The search is among 16 crystals that contain thorium. The target is a maximum zone-centre phonon frequency without LO shift of 421 cm⁻¹, within 30 cm⁻¹. Calculations are made singly, with PET-MAD-S 1.6 in UPET. Earlier work provides mean nearest-neighbour distance for each candidate, as listed in the following table.

```
candidate,structure,mean nearest-neighbour distance (Å)
ThTiB4,Cmmm,2.0625
Th2Si,I4/mcm,3.0522
ThGeSe,I4/mmm,2.9931
ThVB4,Cmmm,2.0193
ThCd3,P6_3/mmc,3.1498
ThZn2,P6/mmm,2.8268
ThCu2Ge2,P4/nmm,2.5741
Th2Ge,I4/mcm,3.1019
ThMoB4,Cmmm,2.0444
ThGeTe,I4/mmm,3.1132
ThSn3,Cu3Au type,3.3294
ThCu2Si2,P4/nmm,2.5353
ThO2,fluorite,2.4263
ThPt2Si2,I4/mmm,2.5752
Th3Al2,P4/mbm,3.0038
ThCu2Ge2,I4/mmm,2.5802
```

The choice is guided by earlier results for crystals that contain thorium. In these, a larger mean nearest-neighbour distance mostly went with a lower maximum zone-centre phonon frequency without LO shift.

The search begins with Th2Si. It gives 261 cm⁻¹. Too low a value is found. Next comes ThZn2, whose mean nearest-neighbour distance is smaller, at 2.8268 Å. The result is 171 cm⁻¹. The rule of thumb fails for ThZn2. Its result lies further from the target. The mean nearest-neighbour distance alone is not enough. The search proceeds. Since the value falls short of the target, the next candidate should have a smaller mean nearest-neighbour distance. The choice falls on ThO2 (2.4263 Å), which gives 444 cm⁻¹. This crystal meets the requirement. The search is finished after three runs.